The question is which of 10 crystals of space group R3m reaches an effective electron mass of 1.41 mₑ to within 0.02 mₑ. Candidates are calculated one after another with AM05 in SIESTA. Structural relaxation preceded these calculations and was done with r2SCAN.

The candidates and their band gap, as obtained in earlier calculations, are set out below.

```
candidate      band gap (eV)
Al4GaAsP4               1.36
Zn2Cd3Se2S3             0.89
AlGa4P5                 1.56
ZnGaIn3CdO8             1.27
Sc3ZnGaCdO8             2.72
Ti2Pt2SiGe              0.86
Ti4PdPt3Si3Sn           0.80
AlGaB2N4                2.61
ZnAl3GaCdO8             2.95
Ti4PdPt3SiSn3           0.74
```

Among crystals of space group R3m, earlier calculations indicate that a larger band gap usually goes with a smaller effective electron mass, and the search is guided accordingly. The search starts with Al4GaAsP4, which gives 0.33 mₑ. This is too low, so a crystal with a smaller band gap is taken next: Ti4PdPt3SiSn3, with 0.74 eV. It gives 1.40 mₑ. The result matches the target of 1.41 mₑ, so this crystal is the one looked for, found after two runs.